We want the lattice parameter b of CdSnAs2 (I-42d) to come to 8.4646 Å, within 0.0100 Å, and ask which share of Sn replaced by Ge achieves this. The answer comes from PBEsol calculations in GPAW. The choice is restricted to 0, 25, 50, 75 and 100 %, since these are the only settings at which a run can be made.

Starting at 25 %, we find 8.5795 Å. The value is too high, but from one run we cannot tell the direction. So we try 0 %, which gives 8.6360 Å.

Drawing a straight line through the last two results, we expect the target at roughly 76 %. We run at 75 %, the closest available setting, and obtain 8.4687 Å. This result lies within the tolerance, which completes the search.